This section finds the pressure at which the shear modulus of BAs (zinc blende) comes to 131.21 GPa, within 0.80 GPa, using calculations with PBE in VASP. Calculations are available only at 0, 3, 6, 9 and 12 GPa.

At 0 GPa, the first calculation gives 124.92 GPa. At the first setting, which lies at the edge of the range, the value was too low. The search continues on the only side left, with 3 GPa, and the result is 129.13 GPa. The last step helped but fell short, so 9 GPa, further on, comes next. It yields 136.43 GPa. Drawing a straight line through the last two results puts the target near 4.7 GPa. The run is made at 6 GPa, the nearest available setting, and gives 132.93 GPa. Since 3 GPa and 6 GPa are neighbouring settings whose results bracket the target of 131.21 GPa, and neither is within the tolerance, no setting fits. The best available is 6 GPa, giving 132.93 GPa. Joining the two results by a straight line suggests about 4.6 GPa.

Each of the runs described so far appears in the table below, in the order in which it was carried out.

| pressure (GPa) | shear modulus (GPa) |
|---|---|
| 0 | 124.92 |
| 3 | 129.13 |
| 9 | 136.43 |
| 6 | 132.93 |